For AgAu2Pt3 (Amm2) I look for the share of Pt replaced by Pd that brings the density to 16.9 g/cm³ within 0.3 g/cm³. The runs are PBEsol calculations done in VASP. The available settings are limited to 0, 33.3, 66.7 and 100 %. No other settings can be run.

The first run, at 66.7 %, gives 16.0 g/cm³.

Too low. To find the direction I need a second point, and at 0 % I obtain 19.0 g/cm³.

The linear estimate through the last two points is 47 %. Taking the nearest available setting, 33.3 %, I obtain 17.5 g/cm³.

Since the settings 33.3 % and 66.7 % are adjacent and bracket 16.9 g/cm³ without either coming within the tolerance, no setting satisfies the target. I take 33.3 %, with 17.5 g/cm³, as the closest result. Linear interpolation between the two suggests about 47 %.